### Finding the biaxial strain in the (001) plane that gives Al2B4PN5 (Cm) its wanted minimum direct gap

At which biaxial strain in the (001) plane does the minimum direct gap of Al2B4PN5 (Cm) reach 1.239 eV, within 0.030 eV? Calculations with rev-vdW-DF2 in VASP answer this. Only the settings -0.8, 0, +0.8 and +1.6 % are available for a run, and the search stays within them.

A first run at 0 % returns 1.412 eV. The value is too high, but one run cannot tell us the direction. So we try +0.8 % and obtain 1.603 eV. A linear estimate gives about -0.72 %. Since -0.8 % is the nearest available setting, we run it and get 1.222 eV. The search ends here, since the result matches 1.239 eV within the tolerance.